How to screen crystals of space group R-3m that contain oxygen for a target density

In this example, the question is which of 8 crystals of space group R-3m that contain oxygen has a density of 8.307 g/cm³, within 0.060 g/cm³. We calculate the density for one candidate at a time, using r2SCAN in the unnamed code. To guide the choice, the table below gives the known mean atomic mass for every candidate.

| candidate | mean atomic mass (u) |
|---|---|
| VPbO2 | 72.53 |
| MgZn3O4 | 35.56 |
| NiAgO2 | 49.64 |
| MoGeO2 | 50.14 |
| AlGaCu2O4 | 35.97 |
| NiCuO2 | 38.56 |
| ZnGeO2 | 42.50 |
| Sc3GaCu2O8 | 32.83 |

Here a trend helps: among crystals of space group R-3m that contain oxygen, a higher mean atomic mass mostly goes with a higher density, according to earlier results. This guides which candidate to try next. We begin with MgZn3O4. Its calculated density is 6.143 g/cm³. Because the result is too low, we choose VPbO2, whose mean atomic mass of 72.53 u is higher. Its result is 8.316 g/cm³. This is the crystal we were looking for, so the search is finished.